Calculations with rev-vdW-DF2 in VASP are run on 9 crystals of three elements, one after the other, until one has a minimum direct gap of 0.513 eV within 0.030 eV. Structures were taken from an earlier relaxation with rVV10. The candidates and their known mean atomic mass are listed here.

```
candidate	structure	mean atomic mass (u)
Mo3Te5Se	R3	111.6
Sc2GeTe4	R-3m	96.1
Lu2Ge2O5	P-3m1	63.9
AlB2Sb3	Amm2	69.0
GeSnS2	Pmc2_1	63.9
GeBi2Te4	R-3m	143.0
WMo3O12	Pm	41.5
Sc2SnTe4	R-3m	102.7
Sc2PbTe4	R-3m	115.4
```

The choice is guided by earlier results for crystals of three elements. In these, the minimum direct gap is mostly smaller where the mean atomic mass is higher. We start with AlB2Sb3, which gives 0.561 eV. The result exceeds the target. We move to Sc2GeTe4, with a higher mean atomic mass of 96.1 u, and get 1.039 eV. For Sc2GeTe4, the value moved the wrong way. The mean atomic mass is therefore not the only factor. The search goes on. To bring the value down, a crystal with a higher mean atomic mass is chosen. This is Sc2PbTe4 (115.4 u), which gives 0.974 eV. To bring the value down, a crystal with a higher mean atomic mass is chosen. This is GeBi2Te4 (143.0 u), which gives 0.515 eV. That is within the tolerance, so this crystal is the one sought. The search took four runs.